Target maximum zone-centre vibration frequency for Zn2CdHgS4 (Pm): scan of share of S replaced by Se

Sought: the share of S replaced by Se at which Zn2CdHgS4 (Pm) has a maximum zone-centre vibration frequency of 260 cm⁻¹, within 6 cm⁻¹. Calculations with MACE-MPA-0+D3(BJ) in MACE 0.3.16. Calculations can be run at 0, 25, 50, 75 and 100 % and at no other settings.

Starting at 25 %, the result is 308 cm⁻¹.

Too high, direction unknown from one run. Second run at 50 % gives 295 cm⁻¹.

Correct direction but too small a step. Run at 100 % gives 206 cm⁻¹.

A straight line through the last two results points to about 70 %. The nearest setting, 75 %, gives 258 cm⁻¹.

The search is complete after four runs, as this result lies within tolerance.